Pressure as a means of setting the band gap of Al2SbP (P-4m2)

The aim is to find, by calculation with PBEsol in FLEUR, the pressure for which the band gap of Al2SbP (P-4m2) equals 0.51 eV within 0.01 eV. Calculations are available at 0, 1, 2 and 4 GPa and at no other settings.

At 0 GPa, the starting point, the result is 0.53 eV. Too high a value from the first run, made at the end of the available range, leaves only one direction open. The next run therefore uses 2 GPa and gives 0.47 eV. The linear estimate from the last two runs is about 0.7 GPa, and the nearest available setting, 1 GPa, yields 0.51 eV. This lies within the tolerance of the target, and the search ends after three runs.